Search over biaxial strain in the (0001) plane for a given minimum direct gap of GaAlN2 (P3m1)

For GaAlN2 (P3m1), the minimum direct gap depends on the biaxial strain in the (0001) plane. Runs with PBEsol in Quantum ESPRESSO find the biaxial strain in the (0001) plane that gives 2.86 eV, within 0.01 eV. Runs are possible only at -2, -1, 0, +1 and +2 %.

First run at 0 %. Result: 2.81 eV. Too low. With one run, the way to go is unclear. The second run, at +2 %, gives 2.58 eV. The direction was wrong. The next run is at -1 %. Result: 2.86 eV. This is within the tolerance. The search ends.